The goal is to find the biaxial strain in the (110) plane that gives CuPN2 (I-42d) a maximum zone-centre phonon frequency without LO shift of 1038.6 cm⁻¹, within 2.0 cm⁻¹. Calculations with r2SCAN+D3(BJ) in the unnamed code are used for this. The calculations can only be done at -2.4, -1.6, -0.8 and 0 %.

The first calculation is at 0 %. The result is 1027.5 cm⁻¹. The first result, taken at the outermost setting, was under the target. The search can only move one way from there, so −1.6 % followed, giving 1050.5 cm⁻¹. A linear estimate from the last two runs puts the target near −0.77 %. The closest setting I can use is −0.8 %. The result there is 1039.0 cm⁻¹. This value is close enough to 1038.6 cm⁻¹. No further runs are needed.